**Finding the share of W replaced by Mo that gives YTaW4 (F-43m) a chosen bulk modulus**

The question here is at which share of W replaced by Mo the bulk modulus of YTaW4 (F-43m) reaches 222.7 GPa, within 3.0 GPa. I answered it with MACE-MPA-0 calculations in MACE. The calculations can only be done at 0, 25, 50, 75 and 100 %.

The search begins at 75 %. Here the result is 181.2 GPa.
The result is below the target. With only one run, the direction is not yet known. A second run at 50 % gives 193.1 GPa.
The last change helped, but the target is still not met. The next setting, 25 %, goes further in the same direction. It gives 206.9 GPa.
The direction of the last step was correct. It was just too small. A run further on, at 0 %, gives 222.3 GPa.
The target of 222.7 GPa is met within the tolerance. The search took four runs.

Here are all the runs in the order they were carried out.

```
share replaced (%),bulk modulus (GPa)
75,181.2
50,193.1
25,206.9
0,222.3
```